### Finding the biaxial strain in the (0001) plane that gives Al2GaIn9Te3Se9 (P31m) a chosen volume per atom

This search looks for the biaxial strain in the (0001) plane that gives Al2GaIn9Te3Se9 (P31m) a volume per atom of 31.211 Å³, to within 0.060 Å³. Each run is a MACE-MPA-0+D3(BJ) calculation in MACE. The possible settings are -1, 0, +1 and +2 %. Values between them were not calculated.

The first run, at 0 %, gives 30.337 Å³.

The result so far was too low. Since stretching a crystal usually gives it more volume, the next run used +2 %. It gave 31.203 Å³.

The result lies within the tolerance. No further runs were needed.